## Results of the formation energy search over crystals that contain tellurium

Among 10 crystals that contain tellurium, I looked for one with a formation energy of -0.233 eV/atom, within 0.020 eV/atom, calculating one at a time with PET-OMat-S+D3(BJ) in UPET 0.3.1. For each candidate, the mean nearest-neighbour distance is known from previous calculations:

| candidate | mean nearest-neighbour distance (Å) |
|---|---|
| Cd2TeS (I-42d) | 2.62 |
| MnBi2Te4 (R-3m) | 2.98 |
| InSb3Te3Se3 (Pm) | 2.87 |
| Mo4Te4Se3S (P3m1) | 2.59 |
| Mg5Cd6HgTe6S6 (P31m) | 2.61 |
| Mg3Zn3Te5Se (P31m) | 2.62 |
| Bi2Sb4Te9 (C2/m) | 3.04 |
| Mg6Te2Se3S (P3m1) | 2.57 |
| BiSbTe3 (R-3m) | 3.06 |
| W2Mo2Te3Se5 (P3m1) | 2.58 |

To choose, I relied on what earlier results show for crystals that contain tellurium: where the mean nearest-neighbour distance is larger, the formation energy is mostly higher too.

I started with W2Mo2Te3Se5, which gave -0.434 eV/atom.

Since the result was too low, I moved to a crystal with a larger mean nearest-neighbour distance, Cd2TeS (2.62 Å), and got -0.504 eV/atom.

For Cd2TeS the result went the opposite way from what the mean nearest-neighbour distance suggested, so the mean nearest-neighbour distance is not the only factor. Since the result was too low, I moved to a crystal with a larger mean nearest-neighbour distance, MnBi2Te4 (2.98 Å), and got -0.206 eV/atom.

Too high, so I picked InSb3Te3Se3, whose mean nearest-neighbour distance of 2.87 Å is smaller. Its result was -0.241 eV/atom.

This one fits, and the search ended after four runs.